**CdSe (wurtzite): solving for the thickness of a film with (10-10) faces that yields a given minimum direct gap**

The question here is at which thickness of a film with (10-10) faces the minimum direct gap of CdSe (wurtzite) reaches 1.183 eV, within 0.030 eV. We answer it with PBE calculations in GPAW 26.7.0. The geometries going into these calculations come from a prior relaxation with PBEsol. The set of settings that can be run is fixed to 3.7, 7.4, 11.2 and 14.9 Å.

Our first setting is 3.7 Å, which gives 1.733 eV.

With the first run at the end of the range already too high, every remaining candidate lies on one side. The workflow picks 11.2 Å and obtains 1.186 eV.

That is close enough to 1.183 eV, and the search ends after two runs.